**Which of the sheets that contain gold has the wanted band gap**

We search 9 sheets that contain gold for one with a band gap of 0.833 eV, within 0.040 eV. One candidate at a time is calculated with PBE+D3(BJ) in VASP 6.6.1. From earlier calculations, the mean nearest-neighbour distance of every candidate is already known:

| candidate | form | mean nearest-neighbour distance (Å) |
|---|---|---|
| LiAuI4 | single layer | 2.697 |
| AuSbS2 | 3 layers | 2.507 |
| CuAuO4F2 | 2 layers | 1.630 |
| AuBiAsBr | 2 layers | 2.804 |
| Au2WS4 | 3 layers | 2.328 |
| ScAuSeS | single layer | 2.475 |
| InAuSe2 | turned 180°, Au over Au | 2.580 |
| AuBiAsCl | 2 layers | 2.758 |
| AuBr | 3 layers | 2.488 |

Among sheets that contain gold, a larger mean nearest-neighbour distance mostly goes with a smaller band gap, as earlier results show. We use this to choose among the candidates. The first calculation is for AuBr and gives 1.606 eV. This is too high, so the next candidate should have a larger mean nearest-neighbour distance. We take AuBiAsBr, whose mean nearest-neighbour distance is 2.804 Å. It gives 0.000 eV. From the last two results, a straight line points to a mean nearest-neighbour distance near 2.640 Å. LiAuI4 is nearest among those left, with 2.697 Å, and gives 0.845 eV. This crystal meets the target of 0.833 eV within the tolerance. The search ends here, after three runs.